The question addressed here is which of 16 crystals of four elements reaches a volume per atom of 16.44 Å³, allowing a deviation of 0.80 Å³. Candidates were calculated singly with PBE in VASP. The known mean atomic masses of the candidates are as follows.

```
candidate,mean atomic mass (u)
Cd7Te2Se2S3 (Imm2),92.59
In6SbAsP4 (Cm),84.12
Ga2InAuSb4 (Pm),117.28
ScGeSbTe4 (I-4m2),107.11
ZrTi3S6O2 (Amm2),38.27
YAlInN3 (P3m1),45.45
Al4Sb2AsP (Cm),57.17
Sr3Ru2SnO9 (P4/mmm),48.51
Cd3HgSe2S2 (Pm),94.99
NbGaCd2O6 (P4/mmm),48.34
Mg2BeSeS2 (P3m1),33.45
ZnAlGaSe4 (I-4),68.28
Ga3Ni8Re4Ge (R-3m),93.51
SiGe4PbN8 (C2/m),45.56
Al2GaInO6 (R32),33.45
Zr2Ti2Si3Ge (Pm),54.38
```

Within crystals of four elements, the mean atomic mass and the volume per atom have mostly risen together in earlier results, those with a higher mean atomic mass having a larger volume per atom. The next candidate is chosen accordingly.

The value obtained for Al2GaInO6, the starting candidate, is 10.21 Å³. The value lies below the target. Zr2Ti2Si3Ge, whose mean atomic mass is higher at 54.38 u, is therefore calculated next and gives 16.75 Å³. This is the crystal that was looked for, and the search concludes after two runs.